# Determination of the biaxial strain in the (11-20) plane at which Fe2CoNi (P-6m2) attains a specified net spin moment per atom

For Fe2CoNi (P-6m2), runs with PBEsol in VASP were used to locate the biaxial strain in the (11-20) plane that gives a net spin moment per atom of 1.654 μB ± 0.010 μB. The search is restricted to the computed settings, namely -1, 0, +1 and +2 %.

A first calculation at -1 % gives 1.498 μB.

A value that is too low at the outermost setting leaves only one direction open. This was the outcome of the first run, and the search continued with +1 %, which gave 1.651 μB.

With this result the target of 1.654 μB is met within the tolerance, and the search ends.